## Screening point defects in crystals that contain indium by maximum gap near the Fermi level

Goal: a maximum gap near the Fermi level of 0.357 eV, within 0.070 eV, among 11 point defects in crystals that contain indium. Candidates are calculated singly with r2SCAN in the unnamed code. Before the search, the distance to the site's neighbours of each candidate is known from previous calculations, as listed below.

```
candidate	crystal structure	defect	mean distance to neighbours (Å)
Al2GaInN4	P-42m	Zn-doped, +1% biaxial strain in the (001) plane, cell of 32 atoms	2.0543
Sc4In3N7	C2/m	O-doped, cell of 28 atoms	2.3349
InP	wurtzite	Pb-doped, cell of 36 atoms	2.7084
CuInS2	P-4m2	Zn-doped, cell of 32 atoms	2.3465
Sc3In2N5	C2/m	25% Cd	2.3773
Ga2In2AsP3	Cmm2	Sb-doped, cell of 32 atoms	2.6619
Y3Sc2InN6	P3m1	Hf-doped, cell of 36 atoms	2.2484
Al3InO6	R3	Ge-doped, cell of 40 atoms	2.0470
In2CdTe4	I-4	Ga-doped, cell of 35 atoms	2.7047
InCdAgSe3	Cm	Al-doped, cell of 36 atoms	2.4306
In2Ag2Se3S	C2	Zn-doped, cell of 32 atoms	2.4269
```

For point defects in crystals that contain indium, earlier results link distance to the site's neighbours and maximum gap near the Fermi level: where the distance to the site's neighbours is larger, the maximum gap near the Fermi level is mostly smaller. This trend guides the choice. We start with Sb-doped Ga2In2AsP3 and obtain 0.872 eV. The value exceeds the target. A crystal with a larger distance to the site's neighbours is next, Pb-doped InP with 2.7084 Å, and it gives 0.357 eV. That meets the tolerance. The search ends here after two runs.